The aim is to find the biaxial strain in the (001) plane that brings the volume per atom of Ti3Nb2C2N3 (Imm2) to 10.03 Å³, within 0.01 Å³. Each run is a PBEsol calculation in Quantum ESPRESSO 7.5. For reference, the available settings are -2.25, -1.5, -0.75 and 0 %, and no others.

We begin at -0.75 %, which gives 9.94 Å³.

So far the result is too low, and stretching a crystal usually gives it more volume. The search therefore continues with 0 %, and the value becomes 10.03 Å³. The result meets the target within the tolerance, which ends the search after two runs.